**Search over share of O replaced by N for a given gap between filled and empty levels of Si2GeO6 (C2)**

For Si2GeO6 (C2), we look for the share of O replaced by N at which the gap between filled and empty levels equals 0.726 eV within a tolerance of 0.100 eV. The answer is found by running PBE calculations in VASP 6.6.1 at several settings. Because runs are possible only at 0, 2.78, 4.17 and 16.67 %, any setting outside this list lies beyond what the data set can address.

At 4.17 %, the starting point, the calculation yields 1.073 eV.

Being too high, this first value calls for a second run to find the direction. At 16.67 % the result is 0.774 eV.

With this the search was complete, since the result is within the tolerance.